Among 13 crystals with the Heusler structure that contain ruthenium, we look for one with a shear modulus of 129.3 GPa ± 3.0 GPa. Candidates are calculated one by one with PBEsol in VASP 6.6.1.

The formation energy of each candidate is known from earlier calculations and listed below.

```
candidate  formation energy (eV/atom)
TaAlRu2                         -0.71
RuWMo2                           0.20
TaGaRu2                         -0.56
FeRu2Sn                          0.02
Al2NiRu                         -0.68
TiTaRu2                         -0.53
LiRuPb2                          0.12
LiZn2Ru                         -0.07
Zn2RhRu                         -0.05
LuRu2Sn                         -0.38
FeRu2Pb                          0.41
RuWSi2                          -0.23
Al2RhRu                         -0.91
```

Earlier results for crystals with the Heusler structure that contain ruthenium show that those with a higher formation energy mostly have a lower shear modulus. This guides the choice.

For LiRuPb2, the first candidate, the shear modulus is 17.6 GPa. Since the value is too low, the next candidate has a lower formation energy: Al2RhRu, with -0.91 eV/atom. Result: 127.4 GPa. This matches the target of 129.3 GPa, so this crystal is the one sought. The search ends after two runs.